Step by step: choosing the biaxial strain in the (001) plane for a wanted Fermi velocity in CaCuO2 (P4/mmm)

Suppose we need the Fermi velocity of CaCuO2 (P4/mmm) to be 6.544 ×10⁵ m/s, to within 0.040 ×10⁵ m/s. At which biaxial strain in the (001) plane does that happen? Calculations with LDA in GPAW 26.7.0 can tell us. You cannot pick any value you like here. Runs are possible at 0, +1.2, +2.4 and +3.6 %, and at no other settings.

At 0 %, the first run comes out at 6.750 ×10⁵ m/s. Because we started at an extreme setting and the result was too high, there is only one direction left to go. Next comes +1.2 %, which gives 6.550 ×10⁵ m/s. Since this lies within the tolerance, no further runs are needed.